The question here is at which share of Co replaced by Ni the lattice parameter c of CoPd (R-3m) reaches 12.8362 Å, within 0.0090 Å. We answer it with SevenNet-0 calculations in SevenNet. The settings available for a run are 0, 25, 50, 75 and 100 %, and nothing in between.

At 0 %, the first calculation comes out at 12.8784 Å. With the first run at the end of the range already too high, every remaining candidate lies on one side. The workflow picks 25 % and obtains 12.8711 Å. We are getting closer but are not there yet, so we continue to 50 % and obtain 12.8300 Å. The result falls within the tolerance, which completes the search. For exactly 12.8362 Å, interpolation between the runs gives a setting of roughly 46.2 %.